The question is this. At which pressure does the density of Si2Ge (Imma) reach 3.615 g/cm³, within 0.010 g/cm³? Calculations with LDA in VASP will answer it. Only the settings 0, 1.5, 3, 4.5 and 6 GPa can be computed. Values between them are not available.

At 3 GPa, the starting point, the value is 3.561 g/cm³.

So far the result is too low. It is known that pressure raises the density. The search therefore moves to 4.5 GPa. The value there is 3.613 g/cm³. This lies within the tolerance of the target, so the search ends.